# Germanium vacancies screened for defect formation energy

This section searches 11 germanium vacancies for a defect formation energy of 8.93 eV, within 0.30 eV. Calculations are done individually with SevenNet 0.13.0, using SevenNet-l3i5.

Values of outward shift of the neighbours for each candidate, from earlier calculations, are listed below.

| candidate | crystal structure | defect | mean outward shift of neighbours (Å) |
|---|---|---|---|
| SiGeSn | P3m1 | Ge vacancy (next to 4 Si), cell of 23 atoms | -0.618 |
| SiGeO4 | Cmmm | Ge vacancy, +2% biaxial strain in the (001) plane, cell of 23 atoms | 0.093 |
| Ge3N4 | I-43d | Ge vacancy, cell of 27 atoms | 0.048 |
| Ge15Sn | P3m1 | Ge vacancy (site 3 of 15), cell of 47 atoms | -0.397 |
| SiGe9 | R3m | Ge vacancy (site 2 of 9), cell of 29 atoms | -0.398 |
| Si11Ge | P-4m2 | Ge vacancy, cell of 47 atoms | -0.290 |
| Si3Ge5 | Cm | Ge vacancy (site 10 of 10), cell of 31 atoms | -0.336 |
| GeSb2Te4 | R-3m | Ge vacancy, cell of 27 atoms | 0.006 |
| GeSn | Pmma | Ge vacancy, cell of 31 atoms | -0.373 |
| MoSiGe | Pmn2_1 | Ge vacancy (10-fold site), cell of 23 atoms | -0.007 |
| Ge2SnN4 | P2_1/m | Ge vacancy (site 1 of 2), cell of 27 atoms | 0.099 |

Among germanium vacancies, a larger outward shift of the neighbours has mostly been found together with a higher defect formation energy in earlier results. This trend is used to select candidates. Starting with the Ge vacancy in Ge15Sn, the result is 1.61 eV. The result falls short of the target. The next candidate has a larger outward shift of the neighbours: the Ge vacancy in Ge2SnN4 (0.099 Å), which gives 8.93 eV. This crystal is the one sought, and the search ends.